### Selecting from films that contain aluminium by electron affinity

Among 9 films that contain aluminium, we seek one with an electron affinity of 2.0 eV ± 0.1 eV, computing candidates in turn with HSEsol using VASP. All crystal structures had been relaxed with PBEsol prior to these calculations. The band gap of each candidate is known from earlier calculations, as listed below.

<table>
<tr><th>candidate</th><th>crystal structure</th><th>film</th><th>band gap (eV)</th></tr>
<tr><td>Al2InP3(11-20)</td><td>P3m1</td><td>5.9 Å</td><td>1.204</td></tr>
<tr><td>Al4SbAs2P(11-20)</td><td>R3m</td><td>8.1 Å</td><td>1.488</td></tr>
<tr><td>Sc5Al5In10P4N16(010)</td><td>–</td><td>8 Å, P at the surface</td><td>2.104</td></tr>
<tr><td>AlIn2Sb2As(11-20)</td><td>P3m1</td><td>8.9 Å</td><td>1.458</td></tr>
<tr><td>Al2PN(11-20)</td><td>P3m1</td><td>6.9 Å</td><td>2.363</td></tr>
<tr><td>GaAlSb2(11-20)</td><td>R3m</td><td>4.3 Å</td><td>1.815</td></tr>
<tr><td>ScAlAsP(100)</td><td>Pmn2_1</td><td>6.1 Å</td><td>1.450</td></tr>
<tr><td>Y2ScAlO6(11-20)</td><td>–</td><td>8 Å, O at the surface</td><td>5.171</td></tr>
<tr><td>AlInSbAs(11-20)</td><td>R3m</td><td>8.7 Å</td><td>1.496</td></tr>
</table>

Earlier results for films that contain aluminium show that a larger band gap mostly goes with a smaller electron affinity, which guides the choice. AlIn2Sb2As(11-20) is tried first, with an electron affinity of 3.8 eV. To lower the result, the next candidate has a larger band gap: Y2ScAlO6(11-20) at 5.171 eV, yielding 2.0 eV. With this result, the crystal matching 2.0 eV is found.